At which pressure does the lattice parameter a of Al2CoNi (P4/mmm) come to 2.828 Å, within 0.001 Å? To answer this, PBE calculations are run in CP2K 2026.2 at several settings. Calculations are possible at 0, 1.5, 3, 4.5 and 6 GPa. Settings in between these values are not covered.

Starting at 0 GPa, the calculation returns 2.851 Å. Because pressure usually shortens the lattice parameters, and the value so far is too high, the workflow moves to 3 GPa. This run gives 2.836 Å.

From the last two runs, a linear estimate puts the target at about 4.6 GPa. The run is made at 4.5 GPa, the nearest available setting, and gives 2.828 Å. This value matches 2.828 Å within the tolerance, which ends the search.